### Tuning the volume per atom of CoCuAg2 (P2/m) by biaxial strain in the (010) plane

I wanted to know at which biaxial strain in the (010) plane the volume per atom of CoCuAg2 (P2/m) reaches 14.21 Å³, within 0.03 Å³. I answered this with calculations using PBEsol in VASP. My runs can be set up at -1.6, -0.8, 0, +0.8 and +1.6 % and nowhere else.

The first run, at 0 %, gives 13.93 Å³. The current value is too low. From physics, stretching a crystal usually gives it more volume. The next setting is therefore +0.8 %, and there the value is 14.06 Å³. A straight line through the last two runs reaches the target at about +1.72 %. The nearest setting available is +1.6 %, which gives 14.21 Å³. That result lies close enough to the target of 14.21 Å³, and the search stops after three runs.